We want to find the biaxial strain in the (001) plane at which IrRuSiGe (P4mm) has a mean nearest-neighbour distance of 2.568 Å, to within 0.001 Å, using optB88-vdW calculations in CP2K. Calculations are available only at the following settings: -1, -0.5, 0, +0.5 and +1 %.

The first run, at +0.5 %, gives 2.582 Å. With the result too high, we can rely on a simple physical fact: stretching a crystal usually moves its atoms apart. The setting that this suggests next is 0 %, and it gives 2.577 Å. The last two runs, joined by a straight line, suggest about -0.90 %. We therefore try -1 %, the nearest available setting, which gives 2.569 Å. That is close enough to the target of 2.568 Å, and the search stops.